## Which of the crystals that contain indium has the wanted band gap

Among 13 crystals that contain indium, we looked for one with a band gap of 1.21 eV, within 0.07 eV. The band gap was calculated with revPBE in PySCF 2.15.1, candidate by candidate. The crystal structures had been relaxed with PBE before these calculations.

We already had the mean atomic mass of all candidates. Here it is.

| candidate | structure | mean atomic mass (u) |
|---|---|---|
| Al2InBN4 | P3m1 | 29.5 |
| YAl2InN4 | P3m1 | 39.2 |
| GaInAsN | P3m1 | 68.4 |
| Al3InAsP3 | Pmm2 | 45.5 |
| GaIn5N6 | Pm | 60.7 |
| InAgSO | P3m1 | 67.7 |
| Al2GaInP4 | P-4m2 | 45.3 |
| InSb | zinc blende | 118.3 |
| Al2In2AsP3 | Cmm2 | 56.4 |
| TaIn | CsCl type | 147.9 |
| Ba2NbInO6 | P4/mmm | 57.8 |
| AlInP2 | P-4m2 | 50.9 |
| Ta3In | Fm-3m | 164.4 |

Earlier results for crystals that contain indium showed a pattern. Those with a higher mean atomic mass mostly had a smaller band gap. This guided the choice.

GaIn5N6 was calculated first. The band gap was 0.00 eV. That was too low. So a crystal with a lower mean atomic mass came next: Al2InBN4, with 29.5 u. It gave 1.25 eV. That was within the tolerance, so this crystal was the one sought. No more crystals were tried.